The aim is to identify, among 11 crystals of space group Pm, a crystal whose formation energy is −0.425 eV/atom within 0.050 eV/atom. Candidates are calculated sequentially with PBE, using VASP. The candidates and their volume per atom, known from earlier calculations, are as follows.

```
candidate    volume per atom (Å³)
NiRuSiGe                    13.75
Ag2PdSn                     18.26
ZrGe3O8                     15.08
TiPd3Si3Ge                  15.48
Si16Ge2SnPb                 22.25
YScInN3                     13.15
Ca7Mn4Ga13                  21.43
Si4Ge6SnPb                  24.80
Ti3Si3N8                    12.32
Zn2PbAs                     22.03
VNi3Si3Ge                   12.94
```

Earlier results show that for crystals of space group Pm the formation energy is mostly higher when the volume per atom is larger. The choice of candidates follows this trend.

Zn2PbAs is calculated first. Its formation energy is 0.113 eV/atom. As the result lies above the target, TiPd3Si3Ge is chosen next for its smaller volume per atom of 15.48 Å³. It yields −0.449 eV/atom. With this result the target of −0.425 eV/atom is met within the tolerance, and the search among the crystals ends here.